The aim of this search is to find the strain along [1-100] under uniaxial stress at which the mean nearest-neighbour distance of Si9Ge (R3m) reaches 2.3720 Å, within 0.0002 Å. The question is answered with PBE calculations in VASP 6.6.1. The calculations are possible at the settings -2, -1, 0, +1 and +2 % and at no others.

At 0 %, the first run gives a value of 2.3706 Å. So far the value is too low. Since stretching a crystal usually moves its atoms apart, the next setting should lie on the side that corrects this, and +2 % was chosen. It gave 2.3727 Å. The last two runs define a straight line that crosses the target at about +1.3 %. Of the available settings, +1 % is closest, and it yields 2.3716 Å. No available setting meets the target. The neighbouring settings +1 % and +2 % give results on either side of 2.3720 Å, but both lie outside the tolerance. Of the two, +1 % comes closer, with 2.3716 Å, and a linear interpolation between them places the target at about +1.4 %.